The biaxial strain in the (10-10) plane is varied until the calculated mean nearest-neighbour distance of Co3PdSi4 (R3) comes within 0.001 Å of 2.331 Å. All runs use WC in SIESTA. The admissible settings for a run are limited to -2, -1, 0, +1 and +2 %.

At +2 %, the first run yields 2.343 Å. At this stage the result was too high. It is known that stretching a crystal usually moves its atoms apart. Accordingly, the search moved to +1 %, where the calculated value was 2.341 Å. The direction was correct, though the step was too small. At -1 %, further along, the result is 2.331 Å. As this is within the tolerance of the target value, no further runs were made. The search required three runs.